### Searching crystals of three elements for a target density

Target: a density of 3.4 g/cm³, within 0.3 g/cm³, among 11 crystals of three elements. Candidates were calculated one by one with r2SCAN in VASP. The candidates with their known mean atomic mass:

```
candidate     structure  mean atomic mass (u)
InBiSe2            R-3m                   120
TiSi3O8              P3                    22
Al4Sb3As           Pmm2                    69
ZnHgAs     half-Heusler                   114
Ta4Si7Ge           Imm2                    83
Cs3BiCl6          Fm-3m                    82
TiTaAl6            Cmmm                    49
Sc2AlP3           P-6m2                    35
K2TeCl6           Fm-3m                    46
Ti4Al7Rh           Pmmm                    40
HfFeIr6           Fm-3m                   173
```

Earlier results for crystals of three elements suggest that the density is mostly higher where the mean atomic mass is higher, and the search uses this as a guide. The first candidate is Ti4Al7Rh, with a density of 4.3 g/cm³. That is too high, so next is a crystal with a lower mean atomic mass: Sc2AlP3, at 35 u. It gives 3.2 g/cm³. That identifies the crystal sought, and no further candidates are needed.